**Searching among crystals of space group R-3m that contain copper for a given Debye temperature**

The search looks among 15 crystals of space group R-3m that contain copper for one with a Debye temperature of 304.55 K, to within 7.00 K. Candidates are calculated one after the other with EAM in LAMMPS.

For each candidate, the volume per atom is already known from earlier calculations:

```
candidate  volume per atom (Å³)
NiCu2Pt                  12.101
Cu3Pb                    15.152
CoNi2Cu                  11.177
Co2NiCu                  11.229
Co2Ni2Cu                 11.162
Cu6Pt                    12.127
FeCu                     11.846
Zr2FeCu3                 13.967
Cu4Pt                    12.246
Cu3Ag2                   14.376
Fe5Cu3                   11.890
Cu2AgPt                  13.861
Al2Co2Cu                 13.258
CuAg                     14.942
CoCu2Ag                  13.370
```

The choice is guided by a trend seen in earlier results for crystals of space group R-3m that contain copper: those with a larger volume per atom mostly show a lower Debye temperature.

The calculation for Cu6Pt, the first candidate, gives 281.30 K.

Too low, so FeCu is tried next, with a smaller volume per atom of 11.846 Å³. Its result is 299.66 K.

Since the value is within the tolerance, this crystal is the answer, and no further crystals need to be checked.